Which of 13 crystals that contain silicon has a longitudinal speed of sound of 4.97 km/s, within 0.20 km/s? We calculate the longitudinal speed of sound for one candidate at a time with MACE-MPA-0 in MACE 0.3.16. The mean atomic mass of every candidate is already known and is listed below.

| candidate | structure | mean atomic mass (u) |
|---|---|---|
| Ti3Co3Si2Ge | P-6 | 49.91 |
| Zr2SiN4 | spinel | 38.08 |
| Be2SiSnP4 | I-4 | 36.09 |
| Ti2NbSi4Ge2 | C222 | 49.58 |
| HfSiN2O | P2_1 | 50.12 |
| ZrWSiC | R3m | 78.79 |
| CoNiSi2Ge2 | R-3m | 53.18 |
| Pt3Ir5Si4 | P3m1 | 138.22 |
| Si3Ge2Sn3C4 | Cm | 52.81 |
| ZrTaSi | Pnma | 100.09 |
| Si3N4 | I-43d | 20.04 |
| NiPt3Si4 | Pm | 94.53 |
| CrSi2 | I4/mmm | 36.06 |

For crystals that contain silicon, earlier results link a higher mean atomic mass to a lower longitudinal speed of sound in most cases. The choice of candidates follows this rule. First we calculate CrSi2: the longitudinal speed of sound is 8.91 km/s. The value is too high. NiPt3Si4, with a higher mean atomic mass of 94.53 u, comes next and gives 5.03 km/s. This crystal meets the target of 4.97 km/s, and the search stops here.